For Hg4Sn2TeS5 (P3m1), we seek the pressure giving a density of 7.83 g/cm³, with a tolerance of 0.01 g/cm³, from MACE-MPA-0 calculations carried out in MACE. Calculations are available only at 0, 0.5, 1 and 2 GPa.

We begin at 0.5 GPa, which gives 7.76 g/cm³. The value so far is too low. Since pressure raises the density, the next run used 1 GPa, which gave 7.82 g/cm³. This value falls within the tolerance, and no further runs are needed.